## Identifying, among films that contain gallium, a crystal with a specified surface energy

Which of 12 films that contain gallium has a surface energy of 0.87 J/m², to within 0.06 J/m²? To answer this, the surface energy is calculated with PET-OMAD-S in UPET 0.3.1 for one candidate at a time. The table below lists the mean nearest-neighbour distance of each candidate, taken from earlier calculations.

| candidate | crystal structure | film | mean nearest-neighbour distance (Å) |
|---|---|---|---|
| Al3Ga2Sb5(100) | C2 | 9.7 Å | 2.677 |
| GaInN2(110) | I-42d | 5.1 Å | 1.933 |
| GaIn2AsP2(010) | Imm2 | 6.2 Å | 2.480 |
| CaGaAgSb2(11-20) | P3m1 | 4.5 Å | 2.728 |
| LiGaS2(010) | Pna2_1 | 15.8 Å | 2.277 |
| Lu2AlGaB8(010) | Amm2 | 4.6 Å | 1.941 |
| Al2Ga3P5(11-20) | R3m | 5.8 Å | 2.330 |
| GaP(110) | zinc blende | 11.7 Å | 2.333 |
| Ga2AsN(11-20) | P3m1 | 7.1 Å | 2.034 |
| ScAlGaN3(010) | C2/c | 9.3 Å | 2.023 |
| GaInSb2(11-20) | P3m1 | 6.7 Å | 2.679 |
| Al3GaInAs5(100) | Imm2 | 6.1 Å | 2.474 |

For films that contain gallium, earlier results suggest that a larger mean nearest-neighbour distance usually accompanies a lower surface energy, and the candidates are chosen with this in mind.

For CaGaAgSb2(11-20), the first candidate, the calculation yields 0.42 J/m².

To raise the result, the search moves to a smaller mean nearest-neighbour distance, selecting GaIn2AsP2(010) (2.480 Å). The value obtained is 0.71 J/m².

The last two results, joined by a straight line, point to a mean nearest-neighbour distance of about 2.343 Å. This is best matched among the remaining candidates by GaP(110) (2.333 Å), for which the value is 0.88 J/m².

This crystal thus satisfies the criterion, and the search ends here.